# Selecting from crystals of space group P-4m2 by formation energy

Using MACE-MPA-0+D3(BJ) in MACE, we calculate the formation energy of 8 crystals of space group P-4m2 one at a time until we find one that reaches -2.35 eV/atom within 0.10 eV/atom. Earlier calculations provide the volume per atom for each of the candidates, and we collect these values in the table that follows.

| candidate | volume per atom (Å³) |
|---|---|
| GaIn3Bi2As2 | 31.661 |
| Zr3TiO8 | 11.160 |
| GaAlSb2 | 28.801 |
| NbGaO4 | 10.470 |
| YAlN2 | 13.886 |
| MgZnS2 | 20.887 |
| ZrHfO4 | 11.309 |
| GaIn3As2P2 | 25.732 |

Within crystals of space group P-4m2, earlier results show that a higher formation energy is mostly found together with a larger volume per atom, and we let this guide the choice.

The first candidate is GaIn3Bi2As2, and the calculation gives a formation energy of -0.03 eV/atom.

As the last result is too high, we pick MgZnS2, whose volume per atom of 20.887 Å³ is smaller, and find -1.18 eV/atom.

Since the result is too high, YAlN2 comes next. Its volume per atom of 13.886 Å³ is smaller. The calculation gives -1.32 eV/atom.

This is too high, so a crystal with a smaller volume per atom is chosen next: NbGaO4, with a volume per atom of 10.470 Å³. It gives -2.35 eV/atom.

With this result inside the tolerance, we have found the crystal we were looking for.